Which value of the biaxial strain in the (0001) plane gives Si13Ge (R3m) the required mean nearest-neighbour distance

We want the biaxial strain in the (0001) plane that brings the mean nearest-neighbour distance of Si13Ge (R3m) to 2.359 Å, with a tolerance of 0.001 Å. To find it, we run calculations with PBEsol in VASP 6.6.1 at several settings. Only the settings 0, +1.2, +2.4 and +3.6 % are open to us, so we work with these.

Run one is at 0 % and yields 2.355 Å.

The value so far is too low. Since stretching a crystal usually moves its atoms apart, the next setting should be +2.4 %. It gives 2.362 Å.

Drawing a straight line through the last two points, we expect the target near +1.4 %. We run the closest setting, +1.2 %, and get 2.359 Å.

This meets the target of 2.359 Å within the tolerance, which took three runs in all.